Which of 12 crystals of space group Pnnm has a static permittivity of 7.77, within 0.20? This is found by calculations with PBEsol in VASP 6.6.1, one candidate at a time. Earlier work provides band gap for each candidate, as listed in the following table.

<table>
<tr><th>candidate</th><th>band gap (eV)</th></tr>
<tr><td>Mg2C3</td><td>1.6</td></tr>
<tr><td>AlGaCu2O4</td><td>1.5</td></tr>
<tr><td>MgCl2</td><td>4.8</td></tr>
<tr><td>SrCl2</td><td>5.3</td></tr>
<tr><td>SiN</td><td>1.5</td></tr>
<tr><td>CaI2</td><td>3.3</td></tr>
<tr><td>AlH3</td><td>3.0</td></tr>
<tr><td>CdCl2</td><td>2.6</td></tr>
<tr><td>GaSe</td><td>1.1</td></tr>
<tr><td>AlS</td><td>1.8</td></tr>
<tr><td>CN</td><td>3.8</td></tr>
<tr><td>CaF2</td><td>6.8</td></tr>
</table>

The choice is guided by earlier results for crystals of space group Pnnm. In these, a larger band gap mostly went with a lower static permittivity.

First, SrCl2 is calculated. The result is 7.37.

The result is too low. A smaller band gap is therefore sought. MgCl2 is chosen (4.8 eV), and it gives 7.87.

The crystal sought has therefore been found.